Picking one of the crystals that contain indium by its minimum direct gap

Task: among 10 crystals that contain indium, locate one whose minimum direct gap lies within 0.030 eV of 0.597 eV. Each candidate gets its own PBE+D3(BJ) calculation in GPAW.

The table lists the volume per atom of every candidate, taken from earlier calculations.

```
candidate    structure  volume per atom (Å³)
Ga7InS8           P3m1                22.212
InCuP2Se6        P-31c                22.697
AlIn3As2P2        Pmm2                25.399
GaInSeS         P6_3mc                25.268
Ga3InSeS3         P3m1                23.634
LiInPBr            R3m                22.706
In2BrClO2         Pmm2                20.716
In2Se2S             Cm                24.953
Al2Ga5InTe8       P3m1                30.626
Ga5InTe6            Cm                30.539
```

Among crystals that contain indium, a larger volume per atom mostly goes with a smaller minimum direct gap, according to earlier results. The search uses this to pick candidates.

First candidate: LiInPBr. Its minimum direct gap comes out at 1.328 eV. That is too high, so we move to a crystal with a larger volume per atom: AlIn3As2P2, at 25.399 Å³. It gives 0.582 eV. That matches 0.597 eV, and the search ends with this crystal after two runs.